Looking for the biaxial strain in the (10-10) plane that gives Rh2O3 (R-3c) an effective hole mass of 2.56 mₑ (within 0.02 mₑ). Using revTPSS in VASP. Relaxation was done separately, with PBEsol. The available settings are 0, +0.5, +1 and +1.5 %. Nothing in between can be run.

First run at 0 %: 2.49 mₑ. The first run used the setting at one end of the range. Its value was too low. Only settings on one side are left, so +1 % is next. It gives 2.68 mₑ. A line through the last two points hits the target near +0.37 %. Closest option is +0.5 %. Got 2.55 mₑ. That is within the tolerance. We stop here.